Step by step: choosing the strain along [001] under uniaxial stress for a wanted mean nearest-neighbour distance in Bi2SeO2 (I4/mmm)

Suppose we need the mean nearest-neighbour distance of Bi2SeO2 (I4/mmm) to be 2.5418 Å, to within 0.0004 Å. At which strain along [001] under uniaxial stress does that happen? Calculations with PET-OMat-S in UPET can tell us. Before you choose, check which settings are available. The calculations exist only for -1.5, -0.75, 0, +0.75 and +1.5 %.

Our first try is at 0 %, and it gives 2.5365 Å. So far the value is too low. Since stretching a crystal usually moves its atoms apart, the next setting should lie on the side this points to, so we try +1.5 %. It gives 2.5416 Å. This result is close enough to the target of 2.5418 Å, and the search stops here after two runs.